Matching a set value of minimum direct gap in a screen of crystals of space group Pm that contain sulfur

Among 9 crystals of space group Pm that contain sulfur, one with a minimum direct gap of 0.64 eV, within 0.01 eV, was sought. The minimum direct gap was calculated for one candidate at a time with GPAW at the PBEsol level. Structural relaxation had been performed with rev-vdW-DF2 before the calculations reported here.

The mean atomic mass was available for every candidate in advance and is tabulated below.

\begin{tabular}{lr}
\hline
candidate & mean atomic mass (u) \\
\hline
Sn4SeS3 & 81.25 \\
MoTeS & 85.20 \\
GeSnSeS & 75.59 \\
Ge8Se7S & 72.87 \\
Ge3SnSe2S2 & 69.83 \\
Ge7SnSe6S2 & 72.82 \\
WTeS & 114.50 \\
Ge4SeS3 & 58.21 \\
Ge3SnSe3S & 75.70 \\
\hline
\end{tabular}

Among crystals of space group Pm that contain sulfur, a higher mean atomic mass has mostly been found together with a smaller minimum direct gap in earlier results. The choice of the next candidate is guided by this. The first candidate was Ge3SnSe3S, for which a minimum direct gap of 0.78 eV was obtained. Since the last result was too high, a candidate with a higher mean atomic mass was taken. For MoTeS (85.20 u), 0.64 eV was obtained. The target of 0.64 eV is thus met within the tolerance, and the search is concluded after two runs.